Find one of 8 crystals of space group Pmmm that contain nickel whose density is 8.48 g/cm³, within 0.20 g/cm³. You compute the candidates one after another using MACE-MPA-0 in MACE 0.3.16.

You start from the known mean atomic masses of the candidates, listed below.

\begin{tabular}{lr}
\hline
candidate & mean atomic mass (u) \\
\hline
MnFe2Ni7Pt2 & 80.6 \\
Fe3Ni5PdPt3 & 96.1 \\
MnFeNi5Pt & 74.9 \\
Mn2Fe3Ni7 & 57.4 \\
NiCu7Ag2Pt2 & 92.5 \\
CoNiPdPt & 104.8 \\
ZnFeNi2 & 59.7 \\
Fe3Ni7Pt2 & 80.7 \\
\hline
\end{tabular}

The choice follows a trend from earlier results for crystals of space group Pmmm that contain nickel. Where the mean atomic mass is higher, the density is mostly higher as well. For MnFe2Ni7Pt2, the first candidate, you obtain 10.97 g/cm³. Since the value exceeds the target, Mn2Fe3Ni7 comes next, with a lower mean atomic mass of 57.4 u. It gives 8.30 g/cm³. With 8.30 g/cm³, Mn2Fe3Ni7 is close enough to 8.48 g/cm³, and you stop after two runs.